### Reaching a chosen band gap in Na4SeS (P4/mmm) by adjusting thickness of a film with (101) faces

We want to find the thickness of a film with (101) faces at which Na4SeS (P4/mmm) attains a band gap of 2.784 eV, to within 0.010 eV. This is done with a series of calculations using LAK in VASP. Before these calculations, the crystal structures had been relaxed with a different method, namely r2SCAN. A run is possible at each of 3.8, 7.7, 11.5 and 15.3 Å, and these are the only settings we can use.

A first calculation at 3.8 Å returns 2.610 eV. An extreme setting was used for the first run, and the value it produced is too low. This leaves settings on one side only, and the natural next step is 7.7 Å. That run gives 2.784 eV. Since this is within the tolerance, no further runs are needed, and the search ends after two runs.